This section describes a search among 17 crystals of space group P4/mmm that contain oxygen for a volume per atom of 11.2 Å³, with a tolerance of 0.2 Å³. Calculations are performed with vdW-DF-cx in SIESTA, one candidate at a time. The candidates are listed below together with their mean atomic mass, which is known beforehand.

| candidate | mean atomic mass (u) |
|---|---|
| SrNb2PbO6 | 57.7 |
| Sr2TiSnO6 | 43.8 |
| ZrWO4 | 56.5 |
| SrCaSn2O6 | 46.1 |
| Sr2TiNbO6 | 41.2 |
| Ca2LuTaO6 | 53.2 |
| Ba2HfTiO6 | 59.7 |
| KLaSn2O6 | 51.1 |
| TiPbSO2 | 63.8 |
| CaCoO2 | 32.8 |
| Ba2ZrPbO6 | 66.9 |
| TiPbSeO2 | 73.2 |
| Ba2HfPbO6 | 75.6 |
| AlInO2 | 43.4 |
| AlCuO2 | 30.6 |
| Sr2TiTaO6 | 50.0 |
| Ba3ZrSn2O9 | 59.0 |

In earlier results for crystals of space group P4/mmm that contain oxygen, the volume per atom is mostly larger when the mean atomic mass is higher. The selection of candidates is based on this.

A first calculation is made for Sr2TiNbO6, yielding 12.5 Å³. This result is above the target, so a crystal with a lower mean atomic mass is taken next: AlCuO2, whose mean atomic mass is 30.6 u. It gives 10.5 Å³. A linear estimate from the last two results places the target near a mean atomic mass of 34.3 u. The closest remaining candidate is CaCoO2, at 32.8 u, which yields 11.2 Å³. This is within the tolerance around the target of 11.2 Å³, so this crystal is the one sought. The search is ended after three runs.